## Finding the biaxial strain in its plane that gives ZrHfS4 (single layer) the wanted minimum direct gap

I wanted to find the biaxial strain in its plane at which ZrHfS4 (single layer) had a minimum direct gap of 1.121 eV, to within 0.030 eV, and ran LDA calculations in Quantum ESPRESSO 7.5 to find it. I was limited to runs at -2, -1, 0, +1 and +2 %, so no intermediate settings were tried.

At 0 %, the first result was 0.992 eV. The result fell short of the target, and I did not yet know which way to go, so I ran +2 % next to find out. It gave 1.228 eV.

The last two runs, joined by a straight line, pointed to about +1.1 %. The closest setting I could use was +1 %, and it gave 1.114 eV. The result was within the tolerance, which ended the search after three runs.